The question is at what biaxial strain in the (001) plane the volume per atom of WMoN2 (Pmm2) reaches 10.678 Å³, to within 0.020 Å³. It is answered by calculations with PBE in Quantum ESPRESSO 7.5. Only 0, +1, +2 and +3 % are on offer as run settings.

The first run, at 0 %, gives 10.267 Å³. +1 % was chosen next because stretching a crystal usually gives it more volume and the last value was too low. It comes out at 10.406 Å³. Drawing a straight line through the last two points puts the target near +3.0 %. We run the nearest available setting, +3 %, and get 10.691 Å³. This meets the target of 10.678 Å³ to within the tolerance, and the search ends.